The task is to find, among 10 crystals that contain palladium, one with a maximum zone-centre phonon frequency without LO shift of 158 cm⁻¹ within 3 cm⁻¹. Candidates are calculated one by one with PBEsol in the unnamed code.

From earlier calculations, the candidates have the following values of mean nearest-neighbour distance:

```
candidate,mean nearest-neighbour distance (Å)
PdSn (NiAs type),2.7238
InAuPdSb (P3m1),2.7449
Ta3Pd (Pm-3n),2.6432
Ni2AuPdSn2 (P4/nmm),2.6505
AgPd2Sn (P-6m2),2.6805
InAu2PdSb (P3m1),2.7489
Ti2ZnPd (P4/mmm),2.6960
PdPt3 (I4/mmm),2.7584
In7Au4Pd (P-43m),2.7903
Pd8Mo (I4/mmm),2.6856
```

Among crystals that contain palladium, a larger mean nearest-neighbour distance has mostly gone with a lower maximum zone-centre phonon frequency without LO shift in earlier results, and the search uses this as a guide.

For the first candidate, Pd8Mo, the maximum zone-centre phonon frequency without LO shift comes out as 220 cm⁻¹.

Too high, so the search moves to a larger mean nearest-neighbour distance. The choice is PdPt3, with 2.7584 Å, which gives 208 cm⁻¹.

The value is too high. With a larger mean nearest-neighbour distance of 2.7903 Å, In7Au4Pd is next and gives 160 cm⁻¹.

The result lies within the tolerance, so this crystal is the one sought. The search took three runs.